We search 12 crystals of space group Imm2 for one with a volume per atom of 16.05 Å³, within 0.80 Å³. Each candidate is calculated in turn with PBE in GPAW 26.7.0. Each candidate's mean atomic mass is available in advance, as listed below.

| candidate | mean atomic mass (u) |
|---|---|
| SnPb4Te2SeS2 | 135 |
| Al2In6Sb2As5P | 87 |
| Ta2NbSi2C5 | 57 |
| BaCaZr2O6 | 46 |
| Mg4H3F5 | 16 |
| TaNbAsP | 95 |
| Nb2TeC | 81 |
| Si2Sn | 58 |
| MoSi2C3 | 31 |
| ZrHf4C2N3 | 87 |
| CsKBa4As2Br4 | 99 |
| SiGe9 | 68 |

Earlier results for crystals of space group Imm2 show that those with a higher mean atomic mass mostly have a larger volume per atom. This guides the choice of candidates.

We start with Al2In6Sb2As5P, which gives 29.07 Å³.

We need a lower value, so we choose MoSi2C3 with its lower mean atomic mass of 31 u. It gives 11.38 Å³.

A straight line through the last two points reaches the target at a mean atomic mass near 46 u. The best match left is BaCaZr2O6, with a mean atomic mass of 46 u, which gives 14.19 Å³.

A straight line through the last two results puts the target at a mean atomic mass of about 56 u. Of the crystals left, Ta2NbSi2C5 comes nearest, at 57 u, and gives 10.31 Å³.

The rule of thumb fails for Ta2NbSi2C5, whose result lies further from the target. So the mean atomic mass is only part of the story, and we go on. Since the value is too low, we move to Nb2TeC, which has a higher mean atomic mass (81 u). The result is 16.52 Å³.

This is the crystal we were after, which ends the search after five runs.